Using UPET at the PET-OMat-S+D3(BJ) level, we searched for the share of S replaced by Se giving BiSCl (Pnma) a mean nearest-neighbour distance of 2.8064 Å, within 0.0050 Å. Only 0, 25, 50, 75 and 100 % can be used as settings for the runs.

The first run, at 50 %, gives 2.7762 Å.

This falls short of the target. To find the direction, a second run at 25 % was needed, and it gives 2.7441 Å.

The last two points, joined by a straight line, meet the target at about 74 %. We used 75 %, the nearest setting, which gives 2.8052 Å.

That is within the tolerance of the target, so the search stops here.